Here I looked for the share of Pb replaced by Si that gives YAgPb (P-62m) a lattice parameter c of 4.187 Å, allowing a deviation of 0.020 Å. All runs used PET-MAD-S 1.6 in UPET 0.3.1. One thing to be aware of is that the setting cannot be varied freely. Runs are possible at 0, 33.3, 66.7 and 100 % and at no other values.

Starting at 0 %, the value is 4.504 Å. Starting at an extreme setting has a useful consequence here: the value was too high, so every remaining candidate lies on the same side. The next run used 66.7 % and returned 4.288 Å. A straight line through the last two runs reaches the target at about 98 %. The nearest setting available is 100 %, which gives 4.198 Å. This is close enough to the target of 4.187 Å, and the search ends after three runs.